We want to find the pressure at which the volume per atom of MgPbS2 (P3m1) comes to 25.9 Å³, to within 0.2 Å³, using r2SCAN calculations in VASP. The setup allows runs at 0, 2, 4 and 8 GPa only, and nothing in between.

At 0 GPa, the starting point, the result is 28.2 Å³. Our current value was too high. Physics helps here: pressure lowers the volume per atom. That fixes the side of the next setting, 2 GPa, and the run there gave 26.9 Å³. Taking a straight line through the last two runs, we expect the target near 3.5 GPa. The run at 4 GPa, the nearest setting available, gives 25.9 Å³. That result falls inside the tolerance, and the search ends after three runs.

For reference, all of these runs are collected in the following table in the order they were carried out.

| pressure (GPa) | volume per atom (Å³) |
|---|---|
| 0 | 28.2 |
| 2 | 26.9 |
| 4 | 25.9 |